### Finding the pressure that sets the density of Ag2AuBi2 (Cmce)

Question: at which pressure does the density of Ag2AuBi2 (Cmce) reach 12.530 g/cm³, within 0.010 g/cm³? We answer this with PBEsol calculations in VASP. Only the settings 0, 0.5, 1 and 2 GPa are available for runs.

We start at 0 GPa. The result is 12.248 g/cm³. The search stands at a value that is too low. It is known that pressure raises the density. Following that, the next setting is 1 GPa. It gives 12.389 g/cm³.

A linear estimate from the last two points puts the target near 2.00 GPa. We run 2 GPa, the closest setting. It gives 12.528 g/cm³. The result falls within the tolerance. The search is done, with three runs in total.